A search over the share of As replaced by P for a target density in NaScAg2As2 (P-62m)

The question here is at which share of As replaced by P the density of NaScAg2As2 (P-62m) reaches 5.676 g/cm³, within 0.040 g/cm³. Calculations with PET-MAD-S 1.6 in UPET 0.3.1 answer it. Since the calculations can only be done at 0, 33.3, 50, 83.3 and 100 %, the question really comes down to which of these settings gets closest.

A first run at 83.3 % gives 5.383 g/cm³. Since the result falls short and one run says nothing about the direction, the next step is simply a test at 50 %. That gives 5.680 g/cm³. This result is within the tolerance, which ends the search.